### Identification of a crystal with a given elastic constant C33 among crystals that contain bismuth

The question considered here is which of 12 crystals that contain bismuth has an elastic constant C33 of 82.87 GPa, within 8.00 GPa. The elastic constant C33 is calculated for one candidate at a time with MACE-MPA-0+D3(BJ) in MACE.

For each of the candidates, the volume per atom is already known from previous calculations and is shown below.

| candidate | structure | volume per atom (Å³) |
|---|---|---|
| Si4BiSb3O14 | R-3m | 10.74 |
| BiSbI3Cl3 | P3 | 37.54 |
| LuBiS2O | P4/nmm | 20.58 |
| LaSc2BiO6 | R3 | 13.72 |
| ScBiTeO2 | I4mm | 17.92 |
| Bi2S3 | R-3m | 25.83 |
| Ba2YBiO6 | P4/mmm | 16.23 |
| Bi4Sb2Se3 | P-3m1 | 29.68 |
| MnBi2Te2Se2 | R-3m | 27.89 |
| LiBiO3 | R-3c | 12.17 |
| BiSbSe3 | R3m | 27.29 |
| GeBiTe3 | R-3 | 32.18 |

Among crystals that contain bismuth, a larger volume per atom has generally gone together with a lower elastic constant C33 in earlier results, and the search makes use of this.

The first calculation concerns Bi4Sb2Se3, and the result is 41.59 GPa.

The value lies below the target. The search therefore turns to BiSbSe3, whose volume per atom of 27.29 Å³ is smaller, and obtains 39.03 GPa.

The calculation for BiSbSe3 does not follow the rule of thumb, as the result moves away from the target. Other factors besides the volume per atom are evidently involved, and further candidates are considered. Being too low, this result points to a crystal with a smaller volume per atom. The choice falls on Bi2S3 (25.83 Å³), which yields 27.32 GPa.

The result for Bi2S3 moved away from the target, contrary to the rule of thumb. The volume per atom is therefore not the only factor, and the search continues. Since the value is too low, LuBiS2O is calculated next, its volume per atom (20.58 Å³) being smaller. The result is 79.17 GPa.

The search thus ends with this crystal, whose value matches the target of 82.87 GPa within the tolerance.